### Finding a given surface energy among films with (11-20) faces

We look for a surface energy of 0.60 J/m², within 0.06 J/m², among 11 films with (11-20) faces. Each candidate gets its own PET-OMat-S+D3(BJ) calculation in UPET. For each candidate, the mean nearest-neighbour distance is known from earlier calculations. The table shows these values.

```
candidate       crystal structure    film  mean nearest-neighbour distance (Å)
AlGaO3(11-20)                 R3c   4.9 Å                                1.843
SrSb2O6(11-20)              P-31m   5.4 Å                                1.990
AlInAsP(11-20)                R3m  10.1 Å                                2.436
Al2InN3(11-20)               P3m1   4.9 Å                                1.875
BeCdSeS(11-20)                R3m   5.8 Å                                2.186
Zn2TeSe(11-20)                R3m   4.1 Å                                2.450
LiScS2(11-20)                R-3m   3.7 Å                                2.387
Ca2TeSe(11-20)                R3m   4.7 Å                                2.804
CdZnS2(11-20)                P3m1   3.9 Å                                2.349
MgSiN2(11-20)                P3m1   6.2 Å                                1.766
CdSnSbP(11-20)                R3m   8.7 Å                                2.577
```

Earlier work on films with (11-20) faces links mean nearest-neighbour distance to surface energy. A larger mean nearest-neighbour distance mostly comes with a lower surface energy. The choice of candidates follows this.

First comes Ca2TeSe(11-20). The calculated surface energy is 0.47 J/m².

Too low. Next comes CdSnSbP(11-20), whose mean nearest-neighbour distance is smaller at 2.577 Å. Its result is 0.61 J/m².

The result matches the target within the tolerance. The search ends with this crystal after two runs.